Ga4Sb3P (Amm2): the mean nearest-neighbour distance as a function of the share of Ga replaced by Al

The task is to determine the share of Ga replaced by Al that brings the mean nearest-neighbour distance of Ga4Sb3P (Amm2) to 2.5231 Å ± 0.0007 Å, by calculations with PBEsol in Quantum ESPRESSO. Results can be obtained at 0, 25, 50, 75 and 100 %, but not at intermediate settings.

Run one is made at 50 % and gives 2.5187 Å. The result lies below the target. To learn which way to move, a second run is made at 75 %. It gives 2.5217 Å. The direction was right and the step too short. At 100 %, further on, the value is 2.5235 Å. This is within the tolerance, and the search ends. Interpolation between the runs gives about 94.4 % for a value of exactly 2.5231 Å.